One at a time, candidates from 16 crystals of space group Cm are calculated with PBEsol+D3 in SIESTA 5.4.2, until one shows a formation energy of -0.253 eV/atom within 0.040 eV/atom. The table below gives the mean atomic mass of every candidate, which is known in advance.

```json
[
  {"candidate": "Ga4InAs4P", "mean atomic mass (u)": 72.44},
  {"candidate": "In3AsP2", "mean atomic mass (u)": 80.22},
  {"candidate": "Ga4SbAs4P", "mean atomic mass (u)": 73.13},
  {"candidate": "In2PN", "mean atomic mass (u)": 68.66},
  {"candidate": "MgZnO2", "mean atomic mass (u)": 30.42},
  {"candidate": "Cd2SeS", "mean atomic mass (u)": 83.96},
  {"candidate": "Sb4Se3S3", "mean atomic mass (u)": 82.01},
  {"candidate": "Sb4Te2Se3S", "mean atomic mass (u)": 101.12},
  {"candidate": "AlIn4BiP4", "mean atomic mass (u)": 81.91},
  {"candidate": "Al6SbAs3P2", "mean atomic mass (u)": 47.53},
  {"candidate": "Cs2RbKS6", "mean atomic mass (u)": 58.27},
  {"candidate": "GaAl3As4", "mean atomic mass (u)": 56.29},
  {"candidate": "AlIn4AsP4", "mean atomic mass (u)": 68.51},
  {"candidate": "In6SbAs3P2", "mean atomic mass (u)": 91.45},
  {"candidate": "Ga3AlAs4", "mean atomic mass (u)": 66.98},
  {"candidate": "AlGa2In3N6", "mean atomic mass (u)": 49.58}
]
```

Earlier results for crystals of space group Cm show that those with a higher mean atomic mass mostly have a higher formation energy. This guides the choice of the next candidate.

The calculation for In2PN, the first candidate, gives -0.054 eV/atom. Since the value is too high, the search turns to a lower mean atomic mass, choosing Cs2RbKS6 (58.27 u). It gives -1.201 eV/atom. Joining the last two results with a straight line points to a mean atomic mass of roughly 66.86 u. Of those left, Ga3AlAs4, at 66.98 u, is nearest. It gives -0.349 eV/atom. A straight line through the last two results puts the target at a mean atomic mass of about 67.96 u. Among the crystals left, AlIn4AsP4 comes nearest, at 68.51 u, and gives -0.263 eV/atom. This crystal is the one that was looked for, so the search ends after four runs.